### Biaxial strain in the (100) plane as a control on the density of MgZn3O4 (I-42m)

Using rigid-ion Morse in LAMMPS 22 Jul 2025, we look for the biaxial strain in the (100) plane that brings the density of MgZn3O4 (I-42m) to 5.048 g/cm³, allowing a tolerance of 0.005 g/cm³. Calculations are available only at the following settings: -3, -1.5, 0, +1.5 and +3 %.

Starting at 0 %, the result is 5.016 g/cm³. The current value is too low, and the physics offers a clear guide here: stretching a crystal usually lowers its density. Following this, the search turns to -3 %, where the value is 5.096 g/cm³. The last two runs, joined by a straight line, point to roughly -1.2 %. At -1.5 %, the closest setting available, the value is 5.050 g/cm³. With the result now inside the tolerance, the search ends. It required three runs in all.

All runs mentioned in this section appear in the table below, listed chronologically.

| strain (%) | density (g/cm³) |
|---|---|
| 0 | 5.016 |
| -3 | 5.096 |
| -1.5 | 5.050 |